# Screening crystals of space group P4/mmm for a chosen density

Which of 17 crystals of space group P4/mmm has a density of 1.7 g/cm³, within 0.3 g/cm³? We answer this one candidate at a time. Each calculation uses PBE in VASP 6.6.1.

For every candidate, the mean atomic mass is already known. It is listed below.

| candidate | mean atomic mass (u) |
|---|---|
| AlInAsP3 | 51.6 |
| Y2ZnB4 | 40.9 |
| In2SnTe2 | 120.7 |
| Mg3Sn3N | 63.3 |
| Al3BP2 | 25.6 |
| ScZr4O | 71.0 |
| SrAlO | 43.5 |
| Zr2Cl | 72.6 |
| TlMo | 150.2 |
| Cl | 35.5 |
| Li3S2 | 17.0 |
| Al4Ir | 60.0 |
| WSiB4 | 42.5 |
| Be2H3 | 4.2 |
| LaLuAs2 | 115.9 |
| K3RuW | 80.4 |
| NiSi | 43.4 |

Among crystals of space group P4/mmm, a higher mean atomic mass mostly goes with a higher density. Earlier results show this. We use it to pick the next candidate.

The first calculation is for Al4Ir. It yields 6.0 g/cm³.

The result lies above the target. So we move to a lower mean atomic mass. Li3S2, with 17.0 u, gives 1.1 g/cm³.

The linear estimate from the last two results is a mean atomic mass of about 22.3 u. The closest remaining candidate is Al3BP2, with 25.6 u. Its result is 1.6 g/cm³.

The result meets 1.7 g/cm³. So this crystal is the answer.